### Crystals that contain silver: selection by mean nearest-neighbour distance

Among 12 crystals that contain silver, a crystal with a mean nearest-neighbour distance of 2.292 Å ± 0.020 Å is sought. Candidates are calculated one by one with optB86b-vdW in VASP.

The following table gives the mean atomic mass, known beforehand, for every candidate.

```json
[
  {"candidate": "Zn2AlAgSe2S2 (Fmm2)", "mean atomic mass (u)": 61.0},
  {"candidate": "Al2GaAg3S6 (P31m)", "mean atomic mass (u)": 53.3},
  {"candidate": "AgGaS2 (P3m1)", "mean atomic mass (u)": 60.4},
  {"candidate": "AgSiB (P6_3/mmc)", "mean atomic mass (u)": 48.9},
  {"candidate": "CoAgSn8 (C222)", "mean atomic mass (u)": 111.6},
  {"candidate": "AlCo2Ag2As (P3m1)", "mean atomic mass (u)": 72.6},
  {"candidate": "InNiAgPd (P3m1)", "mean atomic mass (u)": 97.0},
  {"candidate": "InAgO2 (R-3m)", "mean atomic mass (u)": 63.7},
  {"candidate": "TaAg2Pt2 (Cm)", "mean atomic mass (u)": 157.4},
  {"candidate": "Nb2Cu3Ag (P3m1)", "mean atomic mass (u)": 80.7},
  {"candidate": "NiCu2Ag (P4mm)", "mean atomic mass (u)": 73.4},
  {"candidate": "AgPt (P4/mmm)", "mean atomic mass (u)": 151.5}
]
```

Among crystals that contain silver, a higher mean atomic mass mostly goes with a larger mean nearest-neighbour distance, according to earlier results. The choice of the next candidate follows this trend.

AlCo2Ag2As is taken first. Result: 2.421 Å. This is too high, so a crystal with a lower mean atomic mass is next: AgSiB, with a mean atomic mass of 48.9 u. It gives 2.280 Å. With a deviation from 2.292 Å inside the tolerance, this crystal is the one sought.